Calculations with PBEsol in VASP, done one candidate at a time, were used to find which of 11 films with (110) faces has an ionisation energy of 5.97 eV, within 0.10 eV.

The table lists the band gap for each candidate, from previous calculations.

| candidate | crystal structure | film | band gap (eV) |
|---|---|---|---|
| CsKS(110) | half-Heusler | 10.9 Å | 1.8 |
| TiO2(110) | Pbcn | 7.0 Å | 2.9 |
| BeSe(110) | zinc blende | 7.3 Å | 2.4 |
| SiGe7(110) | C2/m | 13.0 Å, H-capped | 0.5 |
| LiAlF4(110) | – | 9 Å, F at the surface | 6.6 |
| CaBrCl(110) | P2/m | 10.6 Å | 4.5 |
| Zn2CdO3(110) | I4/mmm | 6.7 Å | 0.3 |
| NaI(110) | rock salt | 4.5 Å | 3.5 |
| Ba3Sr2S5(110) | – | 11 Å, Sr at the surface | 1.5 |
| Th5Si5Se4O16(110) | – | 13 Å, Se at the surface | 1.6 |
| LiAgCl2(110) | P4/mmm | 5.3 Å | 1.7 |

Among films with (110) faces, a larger band gap has mostly gone with a higher ionisation energy in earlier results, so the search uses that.

1. I started with SiGe7(110). Result: 4.40 eV.
2. That is below target. Next is BeSe(110), with a larger band gap of 2.4 eV. Result: 6.02 eV.

That is close enough to 5.97 eV to be within the tolerance, so this crystal is the one sought.